Selection of a crystal by effective hole mass from crystals of space group P3m1

Which of 11 crystals of space group P3m1 has an effective hole mass of 0.19 mₑ, within 0.03 mₑ? We calculated the effective hole mass with LAK in VASP, one candidate at a time.

Earlier calculations provide the minimum direct gap for all candidates, as summarised below.

```
candidate,minimum direct gap (eV)
Zn2SeS,2.330
ZrSiC2,1.282
Si4GeSn,0.790
In2BN3,0.614
HfTi2SiC4,1.359
In3BN4,0.512
LuYO3,4.846
LuScO3,4.481
Al2In3BN6,1.174
YScAlN3,2.166
GaCuS2,1.076
```

Among crystals of space group P3m1, a larger minimum direct gap has mostly been found together with a larger effective hole mass in earlier results, and the selection of candidates was guided accordingly.

The calculation for LuYO3, taken first, gives 0.96 mₑ.

To lower the result, we selected a crystal with a smaller minimum direct gap: YScAlN3, at 2.166 eV. Its calculation yields 0.44 mₑ.

Linear estimation from the two most recent results points to a minimum direct gap of about 0.878 eV. Among the remaining crystals, Si4GeSn, with 0.790 eV, is closest and gave 0.19 mₑ.

This agrees with the target of 0.19 mₑ within the tolerance, so this crystal is the one sought, identified after three runs.